Search over biaxial strain in the (001) plane for a target density of FeNiB2 (Amm2)

The aim is a density of 7.305 g/cm³ for FeNiB2 (Amm2), within 0.006 g/cm³, and the biaxial strain in the (001) plane needed for it is determined by calculation (MACE-MPA-0, MACE 0.3.16). Runs are possible at -1.5, -1, -0.5 and 0 % and at no other settings.

A first run was made at −1.5 %, giving 7.347 g/cm³.

Because stretching a crystal usually lowers its density, a value that is too high indicates on which side the next setting should lie. The run is therefore made with −1 %. It gives 7.306 g/cm³.

This agrees with the target of 7.305 g/cm³ within the tolerance. The search is therefore completed, after two runs.